You wanted to know at which share of Te replaced by Se TaCu3Te4 (P-43m) has a volume per atom of 21.963 Å³, to within 0.200 Å³. I ran PBEsol in VASP 6.6.1 at several settings to find out. Only 0, 25, 50, 75 and 100 % are available as settings for these runs.

At 75 %, the first result was 22.780 Å³. Since the value was too high and a single run gives no direction, I tried 100 % next and got 21.978 Å³. With that, the target of 21.963 Å³ is met within the tolerance, and the search is done.